Which biaxial strain in the (001) plane gives MgZn3Te4 (Amm2) a density of 5.082 g/cm³, within 0.004 g/cm³? Runs with PBE+D3(BJ) in CP2K are carried out until this is settled. Only the settings -0.75, 0, +0.75 and +1.5 % can be used in the calculations.

A first calculation is made at 0 %. The result is 5.136 g/cm³. It is known that stretching a crystal usually lowers its density. With the present value too high, the search therefore continues with +1.5 %, and the result is 5.082 g/cm³. This result lies within the tolerance of the target, and the search ends here.